In search of the right pressure: the volume per atom of Ge2SnPbTe5 (P3m1)

My question here is simple: what pressure brings the volume per atom of Ge2SnPbTe5 (P3m1) to 30.2 Å³, give or take 0.1 Å³? To find out, I ran r2SCAN+rVV10 calculations in VASP 6.6.1. The settings available to me were limited to 0, 0.5, 1 and 2 GPa.

My first run, at 2 GPa, gives 28.7 Å³. So far the value was too low. It is well established that pressure lowers the volume per atom, so the next setting to try was 1 GPa, and it gave 29.4 Å³. By a straight line through the last two points, the target should lie around -0.14 GPa. At 0 GPa, the nearest setting, the result is 30.3 Å³. That is close enough to the target of 30.2 Å³, so the search ends after three runs.

Here is the full record of those runs, in the order they were made.

| pressure (GPa) | volume per atom (Å³) |
|---|---|
| 2 | 28.7 |
| 1 | 29.4 |
| 0 | 30.3 |